## Pressure as a means to set the minimum direct gap of PtSnS4 (P2/m)

The target is a minimum direct gap of 1.252 eV ± 0.040 eV for PtSnS4 (P2/m). The required pressure is found from HSE06@PBE runs in GPAW 26.7.0. Before these calculations, each structure was relaxed with PBE+D3(BJ). Calculations are available only at 0, 1, 2 and 4 GPa.

The run at 0 GPa returns 1.683 eV.

The opening run at an extreme setting came out too high, which leaves settings on one side only. At 1 GPa, the value is 1.433 eV.

A straight line through the last two runs reaches the target at about 1.7 GPa. The nearest available setting, 2 GPa, gives 1.237 eV.

This meets the target of 1.252 eV within tolerance, ending the search after three runs.

The following table collects all runs above, in order of execution.

| pressure (GPa) | minimum direct gap (eV) |
|---|---|
| 0 | 1.683 |
| 1 | 1.433 |
| 2 | 1.237 |